Screening crystals that contain indium by mean nearest-neighbour distance

The question is which of 9 crystals that contain indium has a mean nearest-neighbour distance of 1.9707 Å, within 0.0300 Å. The mean nearest-neighbour distance is calculated with PBE+D3 in SIESTA, one candidate at a time. The mean atomic mass of each candidate is already known and is listed below.

```
candidate        structure  mean atomic mass (u)
AlIn2N3              I-4m2                    50
In4Se3S               P3m1                    91
GaIn3P4              P-43m                    67
InAs           zinc blende                    95
In2SeS               P-6m2                    85
In3Sb3Te5SeS3           Cm                   102
AlGa2InSb4            P3m1                    96
AlInO3            P6_3/mmc                    38
Ga3In2P5                C2                    59
```

Earlier results for crystals that contain indium show that those with a higher mean atomic mass mostly have a larger mean nearest-neighbour distance. I used this to choose the candidates.

1. Ga3In2P5 comes first. The calculation gives 2.4256 Å.
2. That is too high, so the next candidate has a lower mean atomic mass: AlInO3, at 38 u. It gives 1.9573 Å.

The result for AlInO3, 1.9573 Å, meets the target of 1.9707 Å. That took two runs.